Finding a crystal with a given band gap among crystals of space group R3m that contain nitrogen

This section identifies which of 15 crystals of space group R3m that contain nitrogen has a band gap of 1.16 eV, within 0.06 eV. We calculated candidates one by one with optB88-vdW in CP2K. The crystal structures had been relaxed beforehand with PBEsol.

The mean atomic mass of each candidate is known and given in the table.

```json
[
  {"candidate": "HfMoSiN", "mean atomic mass (u)": 79.13},
  {"candidate": "YGa2InN4", "mean atomic mass (u)": 49.90},
  {"candidate": "TiNb3CN3", "mean atomic mass (u)": 47.58},
  {"candidate": "HfVSiN", "mean atomic mass (u)": 67.88},
  {"candidate": "Sc2GaIn2N5", "mean atomic mass (u)": 45.93},
  {"candidate": "ScAlN2", "mean atomic mass (u)": 24.99},
  {"candidate": "Al2GaInBN5", "mean atomic mass (u)": 31.94},
  {"candidate": "MgSiN2", "mean atomic mass (u)": 20.10},
  {"candidate": "TaNbCN", "mean atomic mass (u)": 74.97},
  {"candidate": "YAlGa2N4", "mean atomic mass (u)": 38.92},
  {"candidate": "HfTiSiN", "mean atomic mass (u)": 67.11},
  {"candidate": "Ga2PN", "mean atomic mass (u)": 46.11},
  {"candidate": "ZrHfSiN", "mean atomic mass (u)": 77.95},
  {"candidate": "Sc3AlInN5", "mean atomic mass (u)": 34.67},
  {"candidate": "YScGa2N4", "mean atomic mass (u)": 41.17}
]
```

For crystals of space group R3m that contain nitrogen, earlier results show that the band gap is mostly smaller where the mean atomic mass is higher. The search made use of this.

We began with Sc3AlInN5, which gives 0.70 eV.

The result falls short of the target. ScAlN2, with its lower mean atomic mass of 24.99 u, gives 3.09 eV.

A straight line through the last two results puts the target at a mean atomic mass of about 32.81 u. Of the remaining candidates, Al2GaInBN5 comes nearest (31.94 u). It gives 1.14 eV.

It is therefore the crystal we were looking for. The search took three runs.